The task is to find the pressure at which ScBO3 (R-3c) has a mean nearest-neighbour distance of 1.5290 Å, to within 0.0005 Å. Calculations with PET-OMat-S, run in UPET 0.3.1, are used for this. Only the settings 0, 1.5, 3 and 6 GPa can be computed.

Starting at 0 GPa, the calculation gives 1.5396 Å. The current value is too high, and pressure usually brings the atoms closer together. Accordingly, 3 GPa is chosen next. It gives 1.5340 Å.

A straight line through the last two runs reaches the target at about 5.7 GPa. The nearest available setting is 6 GPa, which gives 1.5287 Å. The answer is therefore 6 GPa, which gives 1.5287 Å. The search required three runs.